We now seek, among 12 crystals of two elements, a crystal with a volume per atom of 13.80 Å³, allowing 0.90 Å³. The volume per atom is obtained with rSCAN in GPAW for one candidate after another. The following table lists the known mean atomic mass of every candidate.

```
candidate,mean atomic mass (u)
GaBi (zinc blende),139
MgSe (rock salt),52
SiC (zinc blende),20
HfB2 (P6/mmm),67
WSi2 (I4/mmm),80
TiMo (Cmmm),72
ZrO2 (fluorite),41
Na2Te (antifluorite),58
Mg3As2 (Pn-3m),45
VSi2 (P6_422),36
ZrNi2 (cubic Laves),70
RbI (rock salt),106
```

Among crystals of two elements, a higher mean atomic mass has mostly gone together with a larger volume per atom in earlier results, and the search makes use of this.

1. For HfB2, the first candidate, the calculation gives a volume per atom of 9.88 Å³.
2. The value falls short, so we pick WSi2, whose mean atomic mass is higher at 80 u. It yields 13.47 Å³.

This crystal is therefore the one we were looking for.